### Screening crystals that contain tin by mean nearest-neighbour distance

Here, 11 crystals that contain tin are candidates. One of them should have a mean nearest-neighbour distance of 1.934 Å, within 0.030 Å. The candidates are calculated one by one with PET-MAD-S 1.6, using UPET.

The candidates are listed below, with their known mean atomic mass.

```
candidate    structure  mean atomic mass (u)
NbSnPb2O6       P4/mmm                 72.20
InCu4Sn          F-43m                 81.29
Ge3Sn2Te3S2         Cm                 90.22
Cd2Sn2Bi3Sb         C2                151.37
InAg2Sn           Cmmm                112.32
SnO2              Pbca                 50.24
SiSnC2          P6_3mc                 42.70
NiCuAgSn         F-43m                 87.20
Si2Sn         I4_1/amd                 58.29
Si5Ge2Sn2C        Imm2                 53.51
Sn4SeS3           Pmmm                 81.25
```

Earlier results are available for crystals that contain tin. They show that those with a higher mean atomic mass mostly have a larger mean nearest-neighbour distance, and the candidates are chosen accordingly. The search begins with SnO2. It gives 2.047 Å. The value is too high. The next candidate, SiSnC2, has a lower mean atomic mass (42.70 u). For it, 1.953 Å is obtained. A value of 1.953 Å is found for SiSnC2. This meets 1.934 Å. All together, two runs were needed.